# Selection of crystals that contain oxygen by shear modulus

The objective is to find, among 10 crystals that contain oxygen, a crystal whose shear modulus is 110.36 GPa within 3.00 GPa. Each candidate is calculated separately with PBEsol in the unnamed code.

For each candidate, the formation energy is already known from previous calculations and is listed below.

```
candidate	formation energy (eV/atom)
Ga4SiSnO10 (Amm2)	-1.9758
Sr3BPO3 (P6_3/mmc)	-2.3878
NbAlO4 (P2_1)	-2.8087
Pb2BiSb3S6O6 (P1)	-0.6872
NbAsO4 (P-1)	-2.0808
ScI3O9 (P6_3)	-1.0763
ZnSiO3 (R-3)	-2.2502
Ir3WO8 (Immm)	-1.1593
SrBi2O6 (P-31m)	-1.4250
Cs4AgAu3O4 (Fmm2)	-0.8393
```

Earlier results for crystals that contain oxygen show that those with a higher formation energy mostly have a lower shear modulus. This guides the choice of the next candidate.

The initial candidate is Sr3BPO3, which gives 40.18 GPa.

Since the result falls short of the target, the next candidate should have a lower formation energy. This is NbAlO4 (-2.8087 eV/atom), which gives 109.68 GPa.

This crystal meets the target of 110.36 GPa within the tolerance and is the one sought.